For TiB (Pnma), the thickness of a film with (001) faces is sought at which the density of states near the Fermi level equals 1.00 states/eV per atom to within 0.02 states/eV per atom. The density of states near the Fermi level is calculated with PBEsol using VASP 6.6.1. It should be recorded that runs were possible at 4.5, 6.8, 9.1 and 11.3 Å and at no other settings.

At 11.3 Å, the result was 0.70 states/eV per atom. Since the first run already sat at the end of the range and fell short of the target, the only settings left to test are on the opposite side. Setting 9.1 Å was taken next and gave 0.73 states/eV per atom. Since the last step did not go far enough, 6.8 Å was tried next. The result was 0.81 states/eV per atom. The direction was correct but the step too small. Continuing to 4.5 Å gave 1.01 states/eV per atom. This result falls within the accepted tolerance around the target of 1.00 states/eV per atom. No further setting was tested.